At what shear strain between [010] and [100] does the band gap of AlGaHgS4 (P2) reach 1.911 eV, within 0.003 eV? Calculations with PBEsol in GPAW 26.7.0 answer this. We may pick from 0, +1.5, +3 and +4.5 %. No other setting can be run.

At +3 %, the first run gives 1.870 eV.

Below target. To learn which way to move, a second run is made at +1.5 %. It gives 1.903 eV.

The change helped, but the target is not reached yet. Next is 0 %, further along. It gives 1.911 eV.

Target reached: 0 % gives 1.911 eV. The search needed three runs.